## The lattice parameter a of KLiNb2O6 (R32) as a function of pressure

The task is to find the pressure at which KLiNb2O6 (R32) has a lattice parameter a of 5.4875 Å, to within 0.0080 Å. Calculations with PBE, run in SIESTA, are used for this. Only the settings 0, 3, 6 and 12 GPa can be computed.

At 0 GPa, the starting point, the result is 5.5399 Å. The current value is too high, and pressure usually shortens the lattice parameters. Accordingly, 6 GPa is chosen next. It gives 5.4502 Å. A linear estimate gives about 3.5 GPa. The next run uses the nearest available setting, 3 GPa, and yields 5.4923 Å. This meets the target of 5.4875 Å within the tolerance. The search is complete.